# Finding the strain along [001] under uniaxial stress that gives ZrMo2O8 (C2/m) a desired effective hole mass

At which strain along [001] under uniaxial stress does the effective hole mass of ZrMo2O8 (C2/m) come to 2.281 mₑ, within 0.020 mₑ? We settle this by calculations with rev-vdW-DF2 in VASP. Calculations are available only at the following settings: -1.6, -0.8, 0 and +0.8 %.

We begin at 0 % and obtain 2.400 mₑ.

The value is above the target, but a single run does not show the direction, so we try −1.6 % next and obtain 2.269 mₑ.

With that, the target is met within the tolerance, and the search ends.

Interpolated between the runs, the setting for exactly 2.281 mₑ is about −1.453 %.